# Search for a given volume per atom among crystals of space group P-6m2

The question was which of 10 crystals of space group P-6m2 had a volume per atom of 14.39 Å³, within 0.30 Å³. The volume per atom was calculated for one candidate at a time with PBE+D3(BJ) in VASP 6.6.1.

Each candidate's mean atomic mass had been known before the search and is given here.

| candidate | mean atomic mass (u) |
|---|---|
| TaMoN2Cl2 | 63 |
| NbW3Se4S4 | 91 |
| AlIn2N3 | 50 |
| CdSiN2 | 42 |
| VInP2Br2 | 65 |
| Ti2NbWS8 | 52 |
| Mo2TeSe3 | 93 |
| WMoTe2S2 | 100 |
| NbW3S8 | 75 |
| VBiTe4 | 128 |

The choice of candidates followed earlier results for crystals of space group P-6m2, in which a higher mean atomic mass mostly came with a larger volume per atom. The calculation for AlIn2N3, the starting candidate, gave 18.10 Å³. A candidate with a lower mean atomic mass was needed because the result was too high. CdSiN2, with 42 u, gave 14.39 Å³. As this crystal met the target of 14.39 Å³, it was taken as the result of the search.